Our aim was to find a candidate among 14 crystals that contain oxygen with a maximum zone-centre phonon frequency without LO shift within 20.00 cm⁻¹ of 651.32 cm⁻¹. The calculations were done one crystal at a time in VASP 6.6.1 with PBE. The table below lists the mean nearest-neighbour distance of each candidate, taken from earlier calculations.

| candidate | structure | mean nearest-neighbour distance (Å) |
|---|---|---|
| ZrTiO4 | P-42_1m | 1.9874 |
| Rb3PtO2 | P4_2/mnm | 2.4115 |
| Ca3GeO | Pm-3m | 2.5675 |
| KSbN2O8 | R-3 | 1.5578 |
| LiTe2O6 | Fd-3m | 2.1249 |
| MgHfO3 | R3m | 1.9984 |
| LuCrO3 | R-3c | 2.0060 |
| CuBiSeO | P4/nmm | 2.4395 |
| HfTiPb2O6 | I4/m | 2.1367 |
| Mg4SiSnO8 | C2/m | 1.9145 |
| TiSi3O8 | C2/m | 1.7994 |
| Rb2Sn2O3 | R-3m | 2.3799 |
| YScAl2O6 | P-3m1 | 1.9374 |
| FeNiO2 | P4/mmm | 2.1059 |

Our choice was guided by earlier results for crystals that contain oxygen, where those with a larger mean nearest-neighbour distance mostly have a lower maximum zone-centre phonon frequency without LO shift. First we calculated HfTiPb2O6: 774.57 cm⁻¹. The result is too high. Rb2Sn2O3, with a mean nearest-neighbour distance of 2.3799 Å, is a candidate with a larger mean nearest-neighbour distance, and it gives 640.47 cm⁻¹. So this is the crystal we were looking for.